### Formation energy target across crystals of space group R-3 that contain selenium

Search across 9 crystals of space group R-3 that contain selenium. Target formation energy: -0.233 eV/atom ± 0.010 eV/atom. Each candidate is run with rVV10 in the unnamed plane-wave code. Candidates with their known mean atomic mass:

\begin{tabular}{lr}
\hline
candidate & mean atomic mass (u) \\
\hline
Ni2PtSe6 & 87.4 \\
CdAsSe3 & 84.8 \\
MgAsSe3 & 67.2 \\
NiPt2Se6 & 102.5 \\
MgPSe3 & 58.4 \\
ScSiSe3 & 62.0 \\
ZnSiSe3 & 66.1 \\
CdPSe3 & 76.1 \\
ZnGeSe3 & 75.0 \\
\hline
\end{tabular}

Earlier results on crystals of space group R-3 that contain selenium show a trend: where mean atomic mass is higher, formation energy is mostly higher. Candidates are chosen with this in mind.

Starting point CdAsSe3, result -0.184 eV/atom. This is too high, so a crystal with a lower mean atomic mass comes next: ZnGeSe3, whose mean atomic mass is 75.0 u. It gives -0.233 eV/atom. This crystal meets the target within tolerance. The search stops here.